## Using biaxial strain in the (001) plane to adjust the minimum direct gap of KLaZr2O6 (I-42m)

The question is this. At which biaxial strain in the (001) plane does the minimum direct gap of KLaZr2O6 (I-42m) reach 3.397 eV, within 0.010 eV? We answer it with calculations using PBEsol in CP2K. A different method, PBE, was used to relax the structures first. Not every setting can be computed. The runs are limited to -0.8, 0, +0.8 and +1.6 %.

A first calculation at 0 % gives 3.484 eV. That is too high. One run does not show which way to go, so a second run follows at -0.8 %. It gives 3.574 eV.

Drawing a straight line through the last two results, we expect the target near +0.77 %. We run at +0.8 %, the closest setting available, and obtain 3.398 eV. That value is near enough to the target, so we stop after three runs.